The target is a volume per atom of 29.01 Å³ for PbSe (Cmcm), with a tolerance of 0.02 Å³. The strain along [100] under uniaxial stress is varied between runs, each calculated with rev-vdW-DF2 in VASP. At settings other than -1.2, 0, +1.2 and +2.4 %, no runs could be done.

Starting at 0 %, one obtains 28.70 Å³. The current result is too low, and stretching a crystal usually gives it more volume. This fixes the side on which the next setting is chosen. At +2.4 % the calculation gives 29.00 Å³. The result therefore agrees with the target of 29.01 Å³ within the tolerance, and no further run is needed.